Finding the biaxial strain in the (001) plane that gives GaAlN2 (P-4m2) a target band gap

We look for the biaxial strain in the (001) plane at which GaAlN2 (P-4m2) has a band gap of 2.569 eV, within 0.008 eV, using PBE calculations in VASP 6.6.1. Calculations are available only at the following settings: -2, -1, 0, +1 and +2 %.

The search begins at +1 %, with a result of 2.611 eV. This is too high, and one run does not show which way to go. A second run at +2 % gives 2.567 eV.

The result is close enough to the target of 2.569 eV, and the search stops here. Interpolating between the runs puts the exact value of 2.569 eV at about +1.95 %.